# Finding the share of Zr replaced by Hf that gives ZrSiGe (F222) a chosen lattice parameter c

For ZrSiGe (F222), we look for the share of Zr replaced by Hf that brings the lattice parameter c to 9.097 Å, allowing a tolerance of 0.003 Å. Each run is a PET-OMat-S calculation in UPET. For this question, results are available only for 0, 25, 50, 75 and 100 %.

Our starting point is 100 %. There the result is 9.045 Å. Since the first run sat at an extreme setting and gave too low a value, only one direction is left to search. The next run used 50 %. It gave 9.076 Å. Fitting a straight line to the last two points, we expect the target at roughly 16 %. The closest available choice, 25 %, yields 9.095 Å. This is within the tolerance, so the search ends here.

The following table gathers every run discussed so far, listed in the order in which they were performed.

| share replaced (%) | c (Å) |
|---|---|
| 100 | 9.045 |
| 50 | 9.076 |
| 25 | 9.095 |